**Crystals of space group P4/mmm: locating a crystal by its density**

Question: which of 12 crystals of space group P4/mmm has a density of 6.81 g/cm³, within 0.30 g/cm³? Density was calculated one candidate at a time with SevenNet-l3i5 in SevenNet 0.13.0.

Candidates with their known mean atomic mass:

```
candidate  mean atomic mass (u)
ZrGeO4                    37.98
Ca2ScNbO6                 31.40
TlBiTeSe                 154.98
ZnPbSeS                   95.90
Na2Sn2O5                  40.38
Ga2Cu                     67.66
Mn6PdRuN2                 56.51
CdPd                     109.41
Ti2TaAl3                  59.60
RuMo                      98.51
NiW                      121.27
Sr2ZrHfO6                 54.09
```

For crystals of space group P4/mmm, previous results show a trend: higher mean atomic mass, mostly higher density. The choice of candidates follows it.

Starting with Ca2ScNbO6, the density comes out as 3.91 g/cm³. Below target, so the next candidate has a higher mean atomic mass: Ti2TaAl3 at 59.60 u. It gives 5.98 g/cm³. A straight line through the last two results puts the target at a mean atomic mass of about 70.91 u. The closest remaining candidate is Ga2Cu (67.66 u), which gives 6.67 g/cm³. That is close enough to 6.81 g/cm³ to be within the tolerance, so this crystal is the one sought.